We search 12 crystals that contain aluminium for one with an elastic constant C11 of 265.4 GPa, within 8.0 GPa. Each candidate is calculated separately with PBE in VASP.

Earlier calculations provide the following values of volume per atom for the candidates.

```
candidate           volume per atom (Å³)
LuScAl2O6 (P-3m1)                  11.02
Sc3AlN (Pm-3m)                     17.27
SrTiAl2O6 (P4/mmm)                 10.11
LuAlGa2O6 (R3)                     10.54
Al4AsP3 (P-4m2)                    21.50
Al5Ni2Cu3 (P4/mmm)                 12.86
AlRu2W (Heusler)                   14.29
AlGaSbAs (P3m1)                    26.84
AlGa4As5 (R3m)                     23.73
ScAlN2 (P4/mmm)                    10.20
AlCu3 (Fm-3m)                      12.58
Al2TlP3 (I-4m2)                    23.05
```

We use a trend from earlier results for crystals that contain aluminium: where the volume per atom is larger, the elastic constant C11 is mostly lower.

The search begins with ScAlN2. The result is 462.1 GPa. This is too high, so we pick a crystal with a larger volume per atom: Al2TlP3, at 23.05 Å³. It gives 130.6 GPa. A line through the last two points suggests a volume per atom of roughly 17.82 Å³. Among those left, Sc3AlN is closest at 17.27 Å³ and gives 226.0 GPa. Fitting a straight line to the last two results points to about 14.88 Å³ in volume per atom. Among those left, AlRu2W is nearest with 14.29 Å³. Its result is 270.1 GPa. This is the crystal we wanted. We stop here.